Which of 12 crystals that contain sulfur has a Young's modulus of 54.60 GPa, within 4.00 GPa? The Young's modulus is calculated with PET-OMAD-S in UPET, one candidate at a time.

Earlier calculations provide these volumes per atom for the candidates:

| candidate | structure | volume per atom (Å³) |
|---|---|---|
| GaInS3 | R32 | 19.957 |
| Cd6Se5S | P31m | 27.557 |
| ZnS | rock salt | 15.795 |
| Zn3HgSe2S2 | P3m1 | 22.175 |
| TiSO | P2_13 | 12.887 |
| Mg3Zn2HgSe2S4 | Cm | 22.865 |
| LiYS2 | R-3m | 19.590 |
| Ti5S4 | I4/m | 15.927 |
| BaS | rock salt | 31.940 |
| Pb4TeS3 | Pm-3m | 28.040 |
| Cd3PbS4 | Pm-3m | 21.152 |
| Na3YIn2S6 | C2/m | 21.251 |

Among crystals that contain sulfur, earlier results link a larger volume per atom to a lower Young's modulus in most cases. The search uses this.

For GaInS3, the first candidate, the Young's modulus comes out as 74.99 GPa.

Too high, so the search moves to a larger volume per atom and takes Mg3Zn2HgSe2S4 (22.865 Å³), which yields 34.03 GPa.

By a linear estimate from the last two results, the target lies near a volume per atom of 21.405 Å³. The closest candidate left is Na3YIn2S6 (21.251 Å³), which yields 71.86 GPa.

A linear estimate gives a volume per atom of about 21.987 Å³ for the target. Among those left, Zn3HgSe2S2 with 22.175 Å³ is closest, and its value is 66.56 GPa.

The search closes here. From the results and the rule used to pick candidates, the wanted volume per atom lies between 22.175 Å³ and 22.865 Å³, and none of the untried crystals has a value in that range. Closest so far: Zn3HgSe2S2, with 66.56 GPa.